r2SCAN+rVV10 calculations in VASP 6.6.1 are used to find, among 10 crystals of space group Cc, one with a band gap of 2.578 eV. A result within 0.070 eV counts as a match. Candidates are calculated one by one. All calculations start from structures that had been relaxed with PBE.

The mean atomic mass is available for all candidates before the search. The list follows.

```json
[
  {"candidate": "ScIn2N3", "mean atomic mass (u)": 52.8},
  {"candidate": "AlGaSe3", "mean atomic mass (u)": 66.7},
  {"candidate": "AlGaO3", "mean atomic mass (u)": 28.9},
  {"candidate": "AlGaS3", "mean atomic mass (u)": 38.6},
  {"candidate": "SnCO4", "mean atomic mass (u)": 32.5},
  {"candidate": "AlInO3", "mean atomic mass (u)": 38.0},
  {"candidate": "ScAl2N3", "mean atomic mass (u)": 23.5},
  {"candidate": "GaCuSeS", "mean atomic mass (u)": 61.1},
  {"candidate": "NaHgAsS3", "mean atomic mass (u)": 65.8},
  {"candidate": "GeSnO4", "mean atomic mass (u)": 42.6}
]
```

Earlier results for crystals of space group Cc show that a higher mean atomic mass mostly goes with a smaller band gap. This guides the choice of candidates. First candidate: ScAl2N3, with a band gap of 3.385 eV. The result is above the target. The next candidate should have a higher mean atomic mass. AlInO3, at 38.0 u, gives 2.664 eV. A linear estimate from the last two results gives a mean atomic mass of about 39.7 u. The closest remaining candidate is AlGaS3, at 38.6 u. The result is 2.555 eV. That is close enough to 2.578 eV. This crystal is the one looked for.